We want the biaxial strain in the (001) plane at which LuYSi2O7 (C2) has a band gap of 4.86 eV, to within 0.02 eV. The runs use vdW-DF2 in SIESTA. Structure relaxation was done separately, with PBE. The available settings are -1.6, -0.8, 0, +0.8 and +1.6 %. There are no runs at any other setting.

The first run is at +1.6 % and gives 4.50 eV.

Too low at an extreme setting means the search can only move one way. The next run uses +0.8 % and returns 4.59 eV.

A straight line through the last two runs reaches the target at about -1.60 %. The nearest available setting is -1.6 %, which gives 4.86 eV.

This lies within the tolerance of the target, and the search is done.